### Searching among crystals of space group P-6m2 that contain germanium for a target mean nearest-neighbour distance

We have 12 crystals of space group P-6m2 that contain germanium and want one with a mean nearest-neighbour distance of 2.519 Å, give or take 0.020 Å. The mean nearest-neighbour distance is obtained from PBEsol calculations in Quantum ESPRESSO, for one candidate after another.

The candidates and their known mean atomic masses are as follows.

| candidate | mean atomic mass (u) |
|---|---|
| Ni3Ge2 | 64 |
| V6GeSn | 62 |
| CaScGeH | 40 |
| Y2MgGeS6 | 47 |
| V4Ge3SnH4 | 45 |
| GeC | 42 |
| Co8SiGe3 | 60 |
| V6SiGe | 51 |
| Ru3Ge2 | 90 |
| Ge3Sn | 84 |
| SiGe | 50 |
| Ir4SiGe | 145 |

Earlier results for crystals of space group P-6m2 that contain germanium show that those with a higher mean atomic mass mostly have a larger mean nearest-neighbour distance. This guides the choice of the next candidate.

For the first candidate, Ge3Sn, the calculation gives 2.496 Å. The result lies below the target. We therefore move to Ru3Ge2, with a higher mean atomic mass of 90 u, and obtain 2.448 Å. Contrary to the rule of thumb, Ru3Ge2 takes us further from the target. The mean atomic mass is clearly not the only factor, and the search goes on. To bring the value up, we pick Ir4SiGe, whose mean atomic mass of 145 u is higher. This yields 2.509 Å. This is the crystal we were looking for, and the search ends here.